The aim here is to find the biaxial strain in the (001) plane at which the extinction coefficient at 193 nm of Ba3In2O6 (I4/mmm) reaches 0.72 within 0.01, using r2SCAN calculations in VASP. Runs are available at -2.4, -1.6, -0.8 and 0 % and at no other settings, which means the setting in question can only be one of these.

The search begins at 0 %, where the result is 0.86. With the first run placed at an extreme setting and its result too high, the remaining choices all lay on one side of it. The search therefore continued with -0.8 %, and the result there was 0.80. A straight line through the last two runs reaches the target at about -1.87 %, so the nearest available setting, -1.6 %, is taken next and gives 0.75. From a straight line through the last two runs, the target should be reached at about -2.08 %. The next run is therefore made at -2.4 %, the nearest setting available, and gives 0.72. That is close enough to 0.72 to fall within the tolerance, and no further runs were needed.